# Finding the thickness of a hydrogen-capped film with (11-20) faces that gives SiC (wurtzite) the wanted minimum direct gap

To find the thickness of a hydrogen-capped film with (11-20) faces that brings the minimum direct gap of SiC (wurtzite) to 3.4 eV, within a tolerance of 0.1 eV, a sequence of PBE calculations was run with GPAW. Calculations are available only at 4.6, 6.2, 7.7 and 9.3 Å, so the answer has to be drawn from these settings.

The first run, at 4.6 Å, gives 3.7 eV.

A value that is too high at the very end of the range leaves only the settings on one side to be tried, and the search accordingly moved to 6.2 Å, where the result was 3.4 eV.

As this result falls within the tolerance around the target of 3.4 eV, the search stopped at this point.